**Minimum direct gap among crystals of two elements**

The question: which of 13 crystals of two elements has a minimum direct gap of 5.453 eV, within 0.300 eV? The minimum direct gap is calculated with mBJ in VASP, for one candidate at a time. Before these calculations, each crystal structure had been relaxed with PBEsol. The table below gives the known mean atomic mass of each candidate.

| candidate | structure | mean atomic mass (u) |
|---|---|---|
| Tl2S | P6_3/mmc | 147 |
| Al2O3 | Pbcn | 20 |
| SiO2 | P4_32_12 | 20 |
| Ta2O5 | I4/mmm | 63 |
| KH | rock salt | 20 |
| SiO2 | P3_221 | 20 |
| ZnSe | zinc blende | 72 |
| ZrO2 | C2/m | 41 |
| SiC3 | R3m | 16 |
| Ta2O5 | Cmmm | 63 |
| Te4Se5 | P1 | 101 |
| AlN | zinc blende | 20 |
| SiGe | zinc blende | 50 |

Among crystals of two elements, a higher mean atomic mass mostly goes with a smaller minimum direct gap. We use this to choose the next candidate.

Our first choice is Al2O3. The calculation gives 7.277 eV. Too high. The next candidate should have a higher mean atomic mass. We take SiGe (50 u), which gives 2.350 eV. The last two results, joined by a straight line, point to a mean atomic mass of roughly 31 u. Next: ZrO2 (41 u), result 5.495 eV. So this crystal is the one sought. We stop here.